Using LDA in Quantum ESPRESSO 7.5, we look for the thickness of a film with (110) faces that brings the density of states near the Fermi level of AlCo (CsCl type) to 0.554 states/eV per atom, within 0.040 states/eV per atom. Keep in mind, though, that runs are possible at 3.9, 5.9, 7.9 and 9.9 Å and nowhere in between.

First we try 3.9 Å. That gives 1.438 states/eV per atom. The first run lay at the limit of the available settings, and its value is too high. Of the settings left, 5.9 Å is taken next. The result is 0.816 states/eV per atom. The step was in the right direction but too small. At 7.9 Å, further on, we get 0.652 states/eV per atom. Since the last step went the right way without reaching the target, 9.9 Å is next, and it gives 0.557 states/eV per atom. That result is within the tolerance, and the search ends.